This section describes a search among 11 crystals of space group P-6m2 for a density of 5.76 g/cm³, allowing 0.20 g/cm³. Candidates are calculated one at a time with PBEsol in SIESTA.

The known values of the mean atomic mass for all candidates are collected in the table below.

| candidate | mean atomic mass (u) |
|---|---|
| Ca3HfAs2C | 65.80 |
| Sc2CO | 29.48 |
| Ca3ZrAs2C | 53.33 |
| ZrWC2 | 74.77 |
| Co2PBr | 57.19 |
| TaNb2VN4 | 59.22 |
| Ca3TiAs2C | 47.14 |
| CaPbP | 92.75 |
| Na2TlBC2 | 47.53 |
| Zr3MoN4 | 53.21 |
| Ba2Cu2AsP | 84.61 |

To guide the choice, we rely on earlier results for crystals of space group P-6m2: in these, a higher mean atomic mass is mostly found together with a higher density.

The search opens with Ca3TiAs2C, which gives 3.51 g/cm³.

We are below the target, so a crystal with a higher mean atomic mass comes next. For Ca3HfAs2C, with 65.80 u, the value is 4.65 g/cm³.

A linear estimate based on the last two points places the target at a mean atomic mass of roughly 83.97 u. We therefore calculate Ba2Cu2AsP, whose mean atomic mass of 84.61 u is closest, and obtain 5.95 g/cm³.

The result agrees with the target within the tolerance, so the search ends with this crystal.